### Adjusting strain along [001] under uniaxial stress to obtain a given transverse strain for MnFeNiPt (Pmmm)

The question is at which strain along [001] under uniaxial stress the transverse strain of MnFeNiPt (Pmmm) reaches 1.3 %, within 0.1 %. I answer it with PBEsol calculations in VASP. The protocol allows runs at -3, -1.5, +1.5 and +3 % and at no other settings.

I begin with a run at -1.5 % and obtain 0.6 %.

So far the value is too low. It is known that a crystal that is stretched in one direction usually shrinks across it. I therefore choose -3 % as the next setting and obtain 1.2 %.

With this the target is met, and I close the search after two runs.